## Required biaxial strain in its plane for a given band gap of NbSn2BiO6 (single layer)

I need the biaxial strain in its plane at which NbSn2BiO6 (single layer) has a band gap of 2.861 eV, with a tolerance of 0.010 eV. To find it I ran r2SCAN calculations in VASP at several settings. Only the following settings can be run: 0, +0.8, +1.6 and +3.2 %.

Starting point: 0 %, with a result of 3.053 eV. The first run was at the end of the setting range, and its value was too high. With only one direction left, I moved to +1.6 %, which gave 2.983 eV. Closer, but still short of the target. Going further, to +3.2 %, gives 2.862 eV. The result is within tolerance of the target, so no further runs are needed. Total: three runs.